This section follows a search for the pressure that gives HfSiO4 (P-42_1m) a lattice parameter c of 5.976 Å, within 0.002 Å, the lattice parameter c being calculated with PBEsol in GPAW. Only the settings 0, 2.5, 5 and 10 GPa are open to calculation, which means that the value in question has to be located within this fixed set.

At 0 GPa, the starting point, the result is 5.988 Å. It is known that pressure usually shortens the lattice parameters. With the current value too high, this fixes the side on which the search must continue, and the run with 5 GPa returned 5.965 Å.

A linear estimate from the last two results places the target at about 2.6 GPa, so the next run is made at 2.5 GPa, the closest setting available, and gives 5.976 Å. This meets the target 5.976 Å within the tolerance, which concludes the search after three runs.